**Biaxial strain in the (001) plane and the in-plane stress of ZnGeN2 (Pna2_1)**

Calculations with PBEsol in GPAW are used to identify the biaxial strain in the (001) plane that brings the in-plane stress of ZnGeN2 (Pna2_1) to 10.818 GPa, within 1.000 GPa. Only the settings -3, -1.5, +1.5 and +3 % are accessible to calculation.

At +1.5 %, the first run produces a value of 5.647 GPa.

The result so far is too low. The relation that more stretching needs more tensile stress determines the side on which the search continues, and the calculation at +3 % yields 10.600 GPa.

The result is therefore close enough to the target of 10.818 GPa, and the search ends after two runs.